Here I looked for the pressure that gives Nb (bcc) a density of 8.798 g/cm³, allowing a deviation of 0.040 g/cm³. All runs used r2SCAN in the unnamed plane-wave code. Since the calculations can only be done at 0, 5, 10, 15 and 20 GPa, the question really comes down to which of these settings gets closest.

A first run at 0 GPa gives 8.572 g/cm³.

The current result is too low, and pressure raises the density. Putting those two together, the next setting to try was 10 GPa. It gave 9.038 g/cm³.

The last two points, joined by a straight line, hit the target at about 4.8 GPa. The nearest setting to that is 5 GPa, which comes out at 8.813 g/cm³.

This result is within the tolerance, which ends the search.